Finding a crystal with a given band gap among crystals that contain chlorine

Aim of this series: pick out, from 10 crystals that contain chlorine, a crystal with a band gap of 0.54 eV within 0.10 eV, calculating one candidate at a time with PBEsol in VASP.

Earlier calculations had given the formation energy for every candidate. These values are listed below.

```
candidate    structure  formation energy (eV/atom)
Mg2SbCl            R3m                     −0.6611
Cs8BrN2Cl        F-43m                     −0.1980
Cs2LiGaCl6        R-3m                     −1.7082
Cs2PbI3Cl3         R3m                     −1.2016
K2Na2Cl2O       I4/mmm                     −1.5068
Y3CCl5           P-62m                     −1.2119
RbKInAgCl6       F-43m                     −1.3754
Zn3As2S2Cl8       C2/m                     −0.7179
Ba2SrCl6         P-62m                     −2.6053
NaTlCl2         P4/mmm                     −1.3183
```

Earlier results for crystals that contain chlorine showed that those with a higher formation energy mostly had a smaller band gap. This guided the choice of candidates. The first crystal calculated was Ba2SrCl6, with a result of 4.24 eV. Too high, so a crystal with a higher formation energy was taken next: Zn3As2S2Cl8 (formation energy −0.7179 eV/atom). It gave 2.40 eV. Above target, so the search went to Cs8BrN2Cl, whose formation energy of −0.1980 eV/atom is higher. Result: 0.00 eV. To bring the value up toward the target, a lower formation energy was tried: Mg2SbCl, at −0.6611 eV/atom, which gave 0.55 eV. The value fell within the tolerance, so the search ended with this crystal.